Which biaxial strain in the (001) plane gives ScInN2 (C2/m) a volume per atom of 11.66 Å³, within 0.02 Å³? This is determined with PBEsol in the unnamed code. The settings open to calculation are -2.25, -1.5, -0.75 and 0 %, and no others.

The first run, at 0 %, gives 11.87 Å³. So far the result is too high, and because stretching a crystal usually gives it more volume, the search moves to -0.75 %: 11.77 Å³. A linear estimate through the last two results gives about -1.57 %. Nearest available is -1.5 %: 11.66 Å³. That meets the target: -1.5 %, with 11.66 Å³.